This search goes through 8 crystals with the spinel structure one at a time, calculating the band gap with optB88-vdW in CP2K, until one reaches 2.48 eV within 0.06 eV.

Values of volume per atom already calculated for the candidates:

| candidate | volume per atom (Å³) |
|---|---|
| Y2CdS4 | 25.57 |
| In2CdS4 | 24.09 |
| Sc2CdS4 | 22.53 |
| Ga2CdS4 | 20.98 |
| Lu2CdS4 | 24.56 |
| Al2CdS4 | 19.95 |
| La2CdS4 | 29.36 |
| Mg2GeO4 | 10.44 |

Earlier results for crystals with the spinel structure show that those with a larger volume per atom mostly have a smaller band gap, which guides the choice here.

The first candidate is Sc2CdS4, and its band gap comes out as 0.97 eV.

Since that is too low, Mg2GeO4 is run next for its smaller volume per atom (10.44 Å³). It gives 3.09 eV.

Above target, hence a candidate with a larger volume per atom: Al2CdS4, with 19.95 Å³, giving 2.45 eV.

This crystal is the one sought, and the search ends.